Finding the share of Zr replaced by V at which ZrB2 (P6/mmm) reaches a target mean nearest-neighbour distance

At which share of Zr replaced by V does the mean nearest-neighbour distance of ZrB2 (P6/mmm) reach 1.99 Å, within 0.01 Å? We answer this with PBEsol calculations in Quantum ESPRESSO. The choice is limited to 0, 33.3, 66.7 and 100 %. A run at a setting in between is not possible.

At 66.7 %, the first run gives 1.95 Å.
Too low. With only one point, the direction is unclear. A run at 33.3 % gives 1.99 Å.
That is within the tolerance, so the search stops here.